The task is to find the strain along [11-20] under uniaxial stress at which LaCeBr6 (P-6) has a mean nearest-neighbour distance of 3.0991 Å, within 0.0010 Å. The calculations are carried out with PET-OMat-S in UPET 0.3.1. Calculations can only be run at the following settings: -2, -1, 0, +1 and +2 %.

A first run at +2 % yields 3.0764 Å. At the extreme setting the value is too low. With no setting further out to try, the search has to continue on the opposite side, and 0 % is the next candidate. Its result is 3.0895 Å.

A straight line through the last two runs reaches the target at about -1.5 %. The nearest available setting is -1 %, which gives 3.0946 Å. From a straight line through the two most recent points, the target lies near -1.9 %. At -2 %, the nearest available setting, the result is 3.0997 Å. As this falls within the tolerance, we stop the search, having made four runs in total.

Below is a summary of all the runs, kept in the order in which they were made.

```
strain (%)  mean nearest-neighbour distance (Å)
2                                        3.0764
0                                        3.0895
-1                                       3.0946
-2                                       3.0997
```